### Selecting one of the crystals of space group R-3m by its minimum direct gap

This section searches 11 crystals of space group R-3m for a minimum direct gap of 2.733 eV, with a tolerance of 0.090 eV. The minimum direct gap is calculated for each candidate in turn, with r2SCAN in the unnamed plane-wave code.

The candidates and their mean nearest-neighbour distance, as found in earlier calculations, are as follows.

```
candidate   mean nearest-neighbour distance (Å)
Li5NCl2                                   2.186
Cs2Pb2O3                                  2.472
YAuO2                                     2.085
NaSbSe2                                   2.926
Ag2HCl                                    2.373
AlGaAg2O4                                 1.993
LiRhO2                                    2.087
Si5GeN8                                   1.813
LaAgO2                                    2.139
Ge8Te4SeS3                                2.812
Sc3BN4                                    2.125
```

In earlier results for crystals of space group R-3m, mean nearest-neighbour distance and minimum direct gap have mostly moved in opposite directions, a larger mean nearest-neighbour distance going with a smaller minimum direct gap. This helps decide which candidate to try. The search starts with LiRhO2, whose minimum direct gap comes out as 1.880 eV. Since the value is too low, the search turns to a smaller mean nearest-neighbour distance, choosing Si5GeN8 (1.813 Å). It gives 3.052 eV. A straight line through the last two results puts the target at a mean nearest-neighbour distance of about 1.888 Å. Among the crystals left, AlGaAg2O4 comes nearest, at 1.993 Å, and gives 2.716 eV. The search ends with AlGaAg2O4, whose value of 2.716 eV is close enough to 2.733 eV, after three runs.